### Biaxial strain in the (111) plane needed to reach a target mean nearest-neighbour distance in Ge (diamond)

Using LDA in VASP 6.6.1, we determine at which biaxial strain in the (111) plane the mean nearest-neighbour distance of Ge (diamond) comes to 2.436 Å, within 0.001 Å. Calculations are available only at the following settings: -1.6, -0.8, 0, +0.8 and +1.6 %.

We begin at 0 %, where the calculation gives 2.449 Å. Because stretching a crystal usually moves its atoms apart, a result that is too high tells us which side to search on. The next run uses -1.6 % and gives 2.423 Å.

A linear estimate from the last two results puts the target near -0.80 %. We run the closest available setting, -0.8 %, and obtain 2.436 Å. This is within the tolerance, so the search ends here.

The complete set of runs described here is given in the table that follows, in chronological order.

| strain (%) | mean nearest-neighbour distance (Å) |
|---|---|
| 0 | 2.449 |
| -1.6 | 2.423 |
| -0.8 | 2.436 |